## Which of the crystals of space group Pmm2 that contain germanium reaches the wanted volume per atom

The aim here is to find which of 10 crystals of space group Pmm2 that contain germanium has a volume per atom of 14.9 Å³ within 0.2 Å³, calculating the volume per atom with r2SCAN in VASP for one candidate at a time.

Known values of the mean atomic mass for all candidates are collected in the following table.

<table>
<tr><th>candidate</th><th>mean atomic mass (u)</th></tr>
<tr><td>Ti3WSi2Ge2</td><td>66.11</td></tr>
<tr><td>Si2GeSn</td><td>61.88</td></tr>
<tr><td>Si3GeSnC3</td><td>38.95</td></tr>
<tr><td>V3GeSnC3</td><td>47.52</td></tr>
<tr><td>TiNbSiGe</td><td>60.37</td></tr>
<tr><td>Ba2HgGeO5</td><td>69.76</td></tr>
<tr><td>Ti3MoSi3Ge</td><td>49.55</td></tr>
<tr><td>Ta2WSi4Ge</td><td>91.34</td></tr>
<tr><td>TaGeSnC</td><td>96.08</td></tr>
<tr><td>W2SiGe</td><td>117.10</td></tr>
</table>

Among crystals of space group Pmm2 that contain germanium, a higher mean atomic mass has mostly gone along with a larger volume per atom in earlier results, which served as a guide in this search.

1. Starting with V3GeSnC3, the calculation yields 14.6 Å³.
2. Being too low, the result leads to Ti3MoSi3Ge, a candidate with a higher mean atomic mass of 49.55 u. Its calculation gives 14.8 Å³.

This is the crystal the search was looking for, so no further candidates were examined.